# On the choice of biaxial strain in the (001) plane that gives HfTiO4 (C2) a desired minimum direct gap

Calculations with PBEsol in VASP are used to determine the biaxial strain in the (001) plane at which HfTiO4 (C2) attains a minimum direct gap of 3.04 eV, to within 0.02 eV. Runs are possible at no settings other than -2, -1, 0, +1 and +2 %, so the question can be answered only to within the spacing of this set.

The first run, at -2 %, gives 2.64 eV. Since the first run used a boundary setting and fell short of the target, there was no choice about the direction in which to proceed. The following run, with -1 %, gave 2.67 eV. Since the last step moved towards the target without reaching it, the setting is carried on to 0 %, which yields 2.79 eV. A linear estimate from the last two results places the target at about +2.1 %, so the next run is made at +2 %, the closest setting available, and gives 3.05 eV. The value is within the tolerance, so the search stops at this point.

For reference, the table below lists every run discussed so far, arranged in the sequence in which each was made.

| strain (%) | minimum direct gap (eV) |
|---|---|
| -2 | 2.64 |
| -1 | 2.67 |
| 0 | 2.79 |
| 2 | 3.05 |